## Tuning the lattice parameter a of Rb2Se (antifluorite) by pressure

The pressure is sought at which the lattice parameter a of Rb2Se (antifluorite) comes to 7.68 Å, to within 0.01 Å. Runs use PBEsol with Quantum ESPRESSO. The answer is limited to the computed settings, which are 0, 0.5, 1 and 2 GPa.

The first run, at 1 GPa, gives 7.80 Å. The value so far is too high. Since pressure usually shortens the lattice parameters, the next run uses 2 GPa, which gives 7.68 Å. This is within the tolerance of the target, and the search ends after two runs.